We look for the share of O replaced by N at which SiO2 (rutile) has a distance to the site's neighbours of 1.830 Å, within 0.002 Å, and run PBE calculations in GPAW to find it. A run is possible at 0, 6.25, 12.5 and 25 %, and at no setting in between or beyond.

Starting at 6.25 %, the calculation gives 1.823 Å. That is too low, and one run does not show which way to go, so a second run follows at 12.5 %. It gives 1.830 Å. The result is close enough to the target, and no further run is needed.